Calculations with PBE in VASP 6.6.1 were used to locate the biaxial strain in the (10-10) plane at which the volume per atom of Hf3N2 (R3m) came to 13.67 Å³, within 0.03 Å³. Only the settings -1.6, -0.8, 0, +0.8 and +1.6 % were available for the calculations.

At 0 %, the initial run resulted in 13.99 Å³. The value obtained so far was too high. Since stretching a crystal usually gives it more volume, the search moved to -0.8 %, which gave 13.84 Å³. A linear estimate from the last two runs placed the target near -1.71 %. The run at -1.6 %, the closest available setting, yielded 13.68 Å³. This met the target of 13.67 Å³ within the tolerance, completing the search after three runs.

Each run reported above appears in the table below, listed in the order in which it was made.

```
strain (%)  volume per atom (Å³)
0                          13.99
-0.8                       13.84
-1.6                       13.68
```